The question here is at which biaxial strain in the (001) plane the band gap of YScInN3 (Imm2) reaches 1.124 eV, to within 0.010 eV. We answer it with PBEsol calculations in Quantum ESPRESSO. Runs were not possible at arbitrary settings. We could use -2.4, -1.6, -0.8 and 0 % and no others.

A first run at −2.4 % returns 0.914 eV.
With the starting setting at one extreme and its result too low, the remaining options all lay in one direction. Following that direction, −0.8 % was run next and gave 1.085 eV.
We moved in the right direction but stopped short of the target. Going on to 0 % gives 1.124 eV.
That is close enough to the target of 1.124 eV, and no further runs were needed. In total the search took three runs.

The next table gathers the runs from this section in the sequence in which they were done.

```
strain (%),band gap (eV)
-2.4,0.914
-0.8,1.085
0,1.124
```